In this protocol the biaxial strain in the (110) plane is varied until the in-plane stress of PbTiO3 (P4mm), calculated with PBEsol in VASP, matches 2.58 GPa within 0.30 GPa. Within the present set of calculations, the setting can take only the values -2, -1, +1 and +2 %, and values in between are not accessible.

We begin at +2 %, where the calculation yields 3.62 GPa. As the current result is too high and more stretching needs more tensile stress, the search continues on the side this indicates, with -1 %. That run gives -2.06 GPa. A straight line through the last two runs reaches the target at about +1.5 %. The nearest available setting is +1 %, and there the calculation gives 1.90 GPa. No available setting meets the tolerance. The target of 2.58 GPa lies between the results for the neighbouring settings +1 % and +2 %, but neither comes close enough. The closer of the two is +1 %, with 1.90 GPa, and a straight line between the two results reaches the target at about +1.4 %.